### Finding the pressure that sets the minimum direct gap of LiCuCl2 (R-3m)

At which pressure does the minimum direct gap of LiCuCl2 (R-3m) reach 3.21 eV, within 0.01 eV? Calculations with r2SCAN+D3(BJ) in the unnamed plane-wave code answer this. Only the values 0, 3, 6, 9 and 12 GPa can be sampled in the calculations.

The search begins at 0 GPa, which gives 2.85 eV. Run one used the outermost setting, and the value came out too low. The remaining settings are all on one side. The search moved to 3 GPa. This run gave 3.17 eV. Not far enough yet. Continuing in the same direction, the run at 6 GPa gives 3.21 eV. The result is within the tolerance, so the search stops. In total we made three runs.